Which biaxial strain in the (0001) plane gives Zn5CoO6 (P3m1) the right volume per atom

So, for Zn5CoO6 (P3m1): which biaxial strain in the (0001) plane brings its volume per atom to 12.54 Å³, to within 0.02 Å³? We'll work it out with SevenNet-l3i5, using SevenNet. The runs are limited to -1, 0, +1 and +2 %, with nothing in between.

The first run, at 0 %, gives 12.41 Å³.
We know that stretching a crystal usually gives it more volume. With the current value too low, the sensible next step is +1 %, and that gives 12.53 Å³.
That's within the tolerance of the target, so we can stop here.